We want to find the thickness of a film with (001) faces at which ZrSi2 (Cmcm) has a work function of 4.388 eV, allowing a tolerance of 0.010 eV. The calculations use r2SCAN+rVV10 in VASP 6.6.1. Structural relaxation had been done separately, with PBEsol, prior to the calculations reported here. We were able to run the calculations at 3.7, 5.5, 7.3 and 9.1 Å, and at no other settings.

The initial setting is 9.1 Å, and it gives 4.475 eV. Since the value from the first run is too high and that run already used the end of the range, every remaining candidate lies on one side. The next candidate, 7.3 Å, gives 4.388 eV. This is within the tolerance, and the search ends with two runs in total.